At which biaxial strain in the (11-20) plane does the volume per atom of Ga2InAsN2 (P3m1) reach 15.667 Å³, within 0.030 Å³? Calculations with PBEsol in VASP answer this question. Only the following settings are available for the runs: -3, -2, -1 and 0 %.

Starting at 0 %, the calculation yields 16.241 Å³. Because stretching a crystal usually gives it more volume, a value that is too high calls for a move toward -2 %. The run there gives 15.852 Å³. The last two runs, joined by a straight line, point to about -3.0 %. Taking the nearest setting, -3 %, gives 15.675 Å³. That is close enough to 15.667 Å³, so the search stops after three runs.